### Magnesium vacancies in crystals that contain zinc and the search for a wanted defect formation energy

This section searches 11 magnesium vacancies in crystals that contain zinc for a defect formation energy of 0.87 eV, with a tolerance of 0.20 eV. We compute the defect formation energy of one candidate after another with PET-OMat-S in UPET. The following table gives, for every candidate, the maximum shift of a host atom known from earlier calculations.

```
candidate      crystal structure                                                                   defect  max. shift of a host atom (Å)
Mg6ZnO7                     C2/m                               Mg vacancy (site 3 of 3), cell of 41 atoms                           0.18
Mg3Zn5S8                      Pm                               Mg vacancy (site 3 of 3), cell of 31 atoms                           0.18
Mg2ZnCdO4                   P3m1                               Mg vacancy (site 2 of 2), cell of 31 atoms                           0.28
MgZn2O3                     P3m1  Mg vacancy, +0.75% biaxial strain in the (0001) plane, cell of 23 atoms                           0.23
MgZn2                cubic Laves                                             Mg vacancy, cell of 23 atoms                           0.11
Mg2Zn3O5                     R3m                               Mg vacancy (site 1 of 2), cell of 29 atoms                           0.29
MgZnSe2                     P3m1                               Mg vacancy (site 3 of 3), cell of 35 atoms                           0.11
Mg4ZnS5                     C2/m                               Mg vacancy (site 1 of 2), cell of 29 atoms                           0.11
Mg2ZnCd4HgTe8               Imm2                               Mg vacancy (site 1 of 2), cell of 31 atoms                           0.23
MgZnF4                      Cmmm      Mg vacancy, −2% biaxial strain in the (001) plane, cell of 23 atoms                           0.18
MgZn3Se2S2                  P3m1                                             Mg vacancy, cell of 31 atoms                           0.16
```

Within magnesium vacancies in crystals that contain zinc, a crystal with a larger maximum shift of a host atom mostly also has a higher defect formation energy, according to earlier results. The choice of the next candidate rests on this.

The search starts with the Mg vacancy in Mg3Zn5S8. Its defect formation energy is 5.28 eV.

This result is too high, so we turn to a crystal with a smaller maximum shift of a host atom: the Mg vacancy in MgZn2, whose maximum shift of a host atom is 0.11 Å. It gives 0.95 eV.

This is the crystal the search looks for, and the search ends after two runs.